AlGa2P2N (Imm2): matching a target maximum zone-centre phonon frequency without LO shift by varying the pressure

The task was to set the pressure so that AlGa2P2N (Imm2) had a maximum zone-centre phonon frequency without LO shift of 594.85 cm⁻¹, within 8.00 cm⁻¹. Calculations with SevenNet-0 in SevenNet 0.13.0 answered it. The available settings were 0, 5, 10 and 20 GPa. No others could be used.

A first run at 0 GPa came out at 433.15 cm⁻¹. The first run sat at the edge of the available settings, and its value came out too low. That left one side to search. 10 GPa came next and gave 542.96 cm⁻¹. The last step went the right way but not far enough. The next run was at 20 GPa. It gave 593.56 cm⁻¹. The target was 594.85 cm⁻¹, and this result fell within the tolerance. The search ended.